For ZnAu2SiS4 (I-42m), the pressure is adjusted until the density comes to 6.39 g/cm³, within 0.02 g/cm³. The density is calculated with r2SCAN in the unnamed plane-wave code. Runs are available only at 0, 2, 4 and 6 GPa.

The first setting is 0 GPa. It gives 6.25 g/cm³. The last result was too low. The next setting was chosen on the side indicated by a known effect. That effect is that pressure raises the density. With 2 GPa, the value is 6.40 g/cm³.

This value lies close enough to the target of 6.39 g/cm³. The search is complete. Interpolation between the runs puts an exact 6.39 g/cm³ at about 1.87 GPa.